We seek the biaxial strain in the (0001) plane at which SnTeSe (P3m1) has a mean nearest-neighbour distance of 2.8593 Å, to within 0.0030 Å. The mean nearest-neighbour distance is calculated with PBE+D3(BJ) using GPAW. Consider only -2, -1, 0, +1 and +2 %, since runs at any other setting are not possible here.

We begin at 0 % and obtain 2.8921 Å. The current result is too high. It is known that stretching a crystal usually moves its atoms apart. The search therefore moves to −2 %, which gives 2.8583 Å. The value is accepted. In total, two runs were made. An interpolation between the calculated points places an exact 2.8593 Å at roughly −1.94 %.